This memo reports a search for the pressure at which Si5Ge6Pb (P3m1) has a lattice parameter c of 19.89 Å, to within 0.01 Å. All runs use r2SCAN in the unnamed code. Runs are available only at 0, 0.5, 1 and 1.5 GPa.

A first calculation at 0 GPa returns 19.97 Å. At this stage the value is too high. Given that pressure usually shortens the lattice parameters, 0.5 GPa is the setting to try. It returns 19.93 Å. From the last two points, a linear estimate places the target at about 1.00 GPa. The run at 1 GPa, the closest setting, returns 19.89 Å. Since this is within tolerance, the search ends after three runs.